## Finding the right biaxial strain in the (001) plane for a chosen density in FeP2 (Pnnm)

We look for the biaxial strain in the (001) plane that gives FeP2 (Pnnm) a density of 5.38 g/cm³, within 0.02 g/cm³. Each run is an LDA calculation in GPAW. Runs were possible at a fixed set of settings only. These were 0, +1.5, +3 and +4.5 %.

A first calculation at +1.5 % gives 5.26 g/cm³. It is known that stretching a crystal usually lowers its density. With the value too low, the search turns to 0 %. The result there is 5.38 g/cm³. The target is reached, and the search ends after two runs.